# The band gap of crystals of four elements: picking a crystal that meets a target

Here is a search problem. Which of these 12 crystals of four elements has a band gap of 4.7 eV to within 0.2 eV? We answer it with VASP 6.6.1 at the HSEsol level, one candidate after another. Keep in mind that the geometries come from an earlier relaxation with r2SCAN. Each candidate's mean atomic mass is known in advance and listed here.

```
candidate           mean atomic mass (u)
MgAg2SnS4 (I-42m)                   60.9
Zr2HfTiN2 (Pm)                      72.8
ZrAl2PbO6 (P4/mmm)                  44.8
Ga2CdSnO6 (P-6m2)                   46.7
ZnIn2SnO6 (P-6m2)                   51.0
MgHfAl2O6 (R32)                     35.3
VCuI2F (P2/m)                       77.5
In3SbAsP (Imm2)                     95.4
BaTaAsO2 (P4/mmm)                   85.0
ZnBeTeS (R3m)                       58.5
AlGa3SbAs3 (Pmm2)                   72.8
Y4Ti3SnO14 (R-3m)                   38.3
```

Among crystals of four elements, a higher mean atomic mass has mostly gone with a smaller band gap in earlier results, which tells us where to look.

As a first try we take ZnIn2SnO6. The calculated band gap is 0.2 eV. This is too low, so a crystal with a lower mean atomic mass is chosen next: MgHfAl2O6, with a mean atomic mass of 35.3 u. It gives 5.4 eV. A straight line through the last two results puts the target at a mean atomic mass of about 37.4 u. Of the remaining candidates, Y4Ti3SnO14 comes nearest (38.3 u), and it gives 4.6 eV. That matches the target of 4.7 eV, so the search ends with this crystal.